The target is a minimum direct gap of 4.82 eV for Mg3ZnO4 (Pm-3m), within 0.01 eV. The setting to vary is the strain along [110] under uniaxial stress. Each run uses HSE06@PBE in GPAW 26.7.0. The geometry of each crystal was first relaxed with PBE. The available settings are -0.5, 0, +0.5 and +1 %. No others can be used.

The search begins at 0 %. This gives 4.87 eV.
The value is too high. With one run, the direction is unclear. We add a run at +1 %, with result 4.77 eV.
A linear estimate puts the target at about +0.50 %. The closest setting we can use is +0.5 %. This yields 4.82 eV.
The result is close enough to 4.82 eV. No further run is needed.

The next table gives each run from this solution in sequence.

```
strain (%)  minimum direct gap (eV)
0                              4.87
1                              4.77
0.5                            4.82
```